## Finding the share of Cu replaced by Be that gives Cu (fcc) its wanted lattice parameter a

Which share of Cu replaced by Be gives Cu (fcc) a lattice parameter a of 3.5558 Å, within 0.0010 Å, is the question here, and calculations with PBEsol in the unnamed plane-wave code settle it. Only the settings 0, 1.85, 3.7 and 6.25 % enter the calculations, so the answer must come from among them.

A first run at 3.7 % returns 3.5527 Å. This is too low, and a single run does not show which way to go, so a second run follows at 6.25 %. It gives 3.5453 Å. A linear estimate places the target at about 2.6 %. Taking the nearest available setting, 1.85 %, we obtain 3.5582 Å. The neighbouring settings 1.85 % and 3.7 % give results on either side of 3.5558 Å, but neither falls within the tolerance. The closer of the two is 1.85 %, with 3.5582 Å. A straight line between the two results reaches the target at about 2.7 %.